Finding the biaxial strain in the (001) plane that gives AlTlH4 (I4/mcm) a chosen band gap

We seek the biaxial strain in the (001) plane at which AlTlH4 (I4/mcm) has a band gap of 0.741 eV, to within 0.020 eV, and determine it with HSE06 calculations in VASP 6.6.1. The crystal structures had been relaxed beforehand with another method, PBE. Calculations are available only at the following settings: 0, +1.5, +3 and +4.5 %.

The search starts at +4.5 %, where the calculation gives 1.002 eV. A value that is too high at the very edge of the range leaves only one side to search. Of the settings on that side, +3 % comes next. It gives 0.860 eV.

A straight line through the last two runs reaches the target at about +1.7 %. The nearest setting available is +1.5 %, which gives 0.740 eV. This lies within the tolerance of the target, so the search ends after three runs.